# Tuning the minimum direct gap of ZrTi3O8 (Cm) by varying the biaxial strain in the (010) plane

The question is at which biaxial strain in the (010) plane the minimum direct gap of ZrTi3O8 (Cm) reaches 2.634 eV, within 0.008 eV. I answered it with PBEsol calculations in VASP. Runs are restricted to the following settings: 0, +1, +2 and +3 %.

The first run, at 0 %, gives 2.591 eV. The opening run was at the limit of the settings and gave too low a value. All other settings are therefore on the same side, and +2 % came next. It returned 2.696 eV.

Drawing a straight line through the last two results gives roughly +0.8 %. The next run is at +1 %, the nearest available setting, and gives 2.635 eV. That meets the target within the tolerance, and the search ends there.